Matching a specified surface energy among films that contain phosphorus

Target: surface energy of 1.7 J/m², tolerance 0.1 J/m². Candidates: 12 films that contain phosphorus. Method: PBEsol. Program: CP2K. Calculations are made one candidate at a time. Earlier calculations give the following values of mean nearest-neighbour distance for the candidates.

```
candidate          crystal structure    film  mean nearest-neighbour distance (Å)
IrGeP(010)                    Pmn2_1  10.8 Å                                2.331
Al2GaIn2P5(11-20)                R3m   4.0 Å                                2.349
In3Sb2P(010)                    Imm2  13.4 Å                                2.660
CoWP(001)                       Pnma  13.4 Å                                2.241
AlInSbP(11-20)                  P3m1   8.5 Å                                2.511
Sr2InPO6(110)                  Fm-3m   8.2 Å                                1.946
CaCuP(11-20)                P6_3/mmc   6.0 Å                                2.442
AlIn2As2P(010)                  Imm2  12.5 Å                                2.501
AlPO4(110)                    C222_1  10.2 Å                                1.586
MoP(11-20)                   WC type   8.0 Å                                2.414
VP(10-10)                  NiAs type  10.7 Å                                2.337
NiP(001)                        Pbca   8.9 Å                                2.197
```

For films that contain phosphorus, earlier results indicate that mean nearest-neighbour distance and surface energy mostly move in opposite directions: a larger mean nearest-neighbour distance goes with a lower surface energy. This relation is used to select candidates.

Run 1, AlInSbP(11-20): 0.3 J/m². Since the value falls short of the target, the search moves to a smaller mean nearest-neighbour distance. Sr2InPO6(110), at 1.946 Å, gives 1.7 J/m². This is the crystal that was looked for. No further candidates are examined.